The aim is to find the biaxial strain in the (001) plane that brings the volume per atom of SiGeN2O (Cc) to 12.169 Å³, within 0.070 Å³. Each run is a PET-OMAD-S calculation in UPET 0.3.1. For reference, the available settings are -3, -1.5, 0, +1.5 and +3 %, and no others.

The first run, at 0 %, gives 12.889 Å³. The current value is too high. From physics, stretching a crystal usually gives it more volume, so the search steps to −3 %. This gives 12.183 Å³. The value is now close enough to 12.169 Å³, and the search ends after two runs.